Target: a band gap of 3.45 eV for CaO (rock salt), within 0.01 eV. Setting: biaxial strain in the (110) plane. Method: PBEsol in VASP. Calculations are available only at -3.6, -2.4, -1.2 and 0 %.

The search begins at 0 %, with a result of 3.53 eV. The search began at an end of the available settings. That result exceeds the target. The next candidate is -2.4 %, on the only side left. It yields 3.41 eV. A straight line through the last two runs reaches the target at about -1.6 %. The nearest available setting is -1.2 %. It gives 3.47 eV. No setting meets the tolerance. The target of 3.45 eV lies between the results for -2.4 % and -1.2 %, two neighbouring settings. The closer one is -1.2 %, with 3.47 eV. A straight line between the two results reaches the target near -1.6 %.